## A screen of crystals that contain aluminium by maximum zone-centre phonon frequency without LO shift

The question is which of 15 crystals that contain aluminium has a maximum zone-centre phonon frequency without LO shift of 622.4 cm⁻¹, within 30.0 cm⁻¹. The maximum zone-centre phonon frequency without LO shift is calculated with SevenNet-l3i5 in SevenNet 0.13.0, one candidate at a time.

The search can draw on the mean atomic mass, which is known for every candidate:

```
candidate   structure  mean atomic mass (u)
Mn6AlIn          Pm-3                 58.93
Al4CdCuO8       F-43m                 29.42
AlCo        CsCl type                 42.96
AlIn2SbN4         I-4                 54.30
Y6AlN7           C2/m                 47.03
MnAl4NiRu2       Cmmm                 52.96
AlGaIn2O6          R3                 42.23
Al3As3N8           Pm                 29.84
TiNbAl2Ru4       R-3m                 74.88
AlPb2BiO6       Fm-3m                 74.64
Al3AsP2          P3m1                 36.30
AlIn2SbAs2       Imm2                 88.04
AlNiCuIr          R3m                 85.36
AlGaO3            R32                 28.94
NbAlSiGeO8      I-4m2                 29.05
```

Earlier results for crystals that contain aluminium show that those with a higher mean atomic mass mostly have a lower maximum zone-centre phonon frequency without LO shift, and this guides the choice of candidates.

Calculation starts with AlNiCuIr, whose maximum zone-centre phonon frequency without LO shift comes out at 344.2 cm⁻¹. This is too low, so a crystal with a lower mean atomic mass is next: Mn6AlIn, with 58.93 u. It gives 408.0 cm⁻¹. The next candidate, AlGaIn2O6, has a lower mean atomic mass of 42.23 u, chosen because the last result was too low. Its result is 638.2 cm⁻¹. The search therefore ends here, with this crystal as the one sought.